Reaching a wanted volume per atom in Ta3Nb3C2N4 (Cm) by adjusting the pressure

The question for Ta3Nb3C2N4 (Cm) is this: at which pressure does its volume per atom come to 10.514 Å³, within 0.010 Å³? Calculations with PBEsol in the unnamed plane-wave code will tell us. The only settings at which we can run the calculation are 0, 2.5, 5 and 7.5 GPa.

Starting at 5 GPa, we obtain 10.438 Å³. So far the result is too low. Physics tells us that pressure lowers the volume per atom, and following that hint we move to 2.5 GPa, where the value comes out at 10.511 Å³. With 10.511 Å³ at 2.5 GPa, the target of 10.514 Å³ is reached, and the search ends after two runs.